Using LDA in SIESTA 5.4.2, we determined the strain along [001] under uniaxial stress required for the uniaxial stress of TaW3Se6S2 (Pm) to equal 1.0 GPa within 0.1 GPa. Runs are available at -1.5, -0.75, +0.75 and +1.5 % and at no other settings.

We began at -0.75 %, which yielded -0.7 GPa.
The current result was too low, and given that more stretching needs more tensile stress, the appropriate next setting was +1.5 %. This run returned 1.0 GPa.
The result is within the tolerance, and no further runs were needed. In total the search took two runs.